At what strain along [001] under uniaxial stress does AuTe2I (Pmma) get a volume per atom of 32.00 Å³, within 0.01 Å³? Calculations with r2SCAN in GPAW 26.7.0 answer that. As for the grid, it covers 0, +0.5, +1 and +1.5 % and nothing in between, since no other settings could be run.

I began at 0 % and got 31.90 Å³. Here the physics helps: stretching a crystal usually gives it more volume. With the current value too low, the search moves to +0.5 %, giving 31.95 Å³. From a linear estimate through the last two runs, the target should be near +1.00 %. The closest available setting, +1 %, gives 32.00 Å³. That matches 32.00 Å³ within tolerance, so the search is done.